**Finding a crystal with the wanted density among crystals that contain niobium**

Among 12 crystals that contain niobium, I wanted one with a density of 5.443 g/cm³, to within 0.100 g/cm³. The density was calculated with r2SCAN+D3(BJ) in VASP 6.6.1 for one candidate at a time.

I had the mean atomic mass for every candidate beforehand. Here it is:

| candidate | mean atomic mass (u) |
|---|---|
| NbBiC2 (P6_3mc) | 81.5 |
| NaNbSe2O7 (Cmcm) | 35.1 |
| Nb2W2SeS7 (P3m1) | 71.4 |
| HfNbTe4 (P2/m) | 130.3 |
| NbPtS4 (P2/m) | 69.4 |
| NbTlTe2Se2 (P-6m2) | 118.4 |
| NbS2 (R-3m) | 52.3 |
| TaNbPdS6 (Cm) | 63.6 |
| NbS2 (Pa-3) | 52.3 |
| NbCl5 (I4/m) | 45.0 |
| Nb4Se3S5 (P3m1) | 64.1 |
| NbTe2 (C2/m) | 116.0 |

In earlier results for crystals that contain niobium, the density is mostly higher when the mean atomic mass is higher. This trend guides the choice.

The search starts at Nb2W2SeS7, whose density is 6.256 g/cm³.

Since the result is above the target, I picked NbS2 (R-3m), with a lower mean atomic mass of 52.3 u. Its result is 4.413 g/cm³.

By a straight line through the two latest results, the target lies near a mean atomic mass of 63.0 u. So next is TaNbPdS6, at 63.6 u: 5.480 g/cm³.

That is close enough to 5.443 g/cm³, so the search ends with this crystal.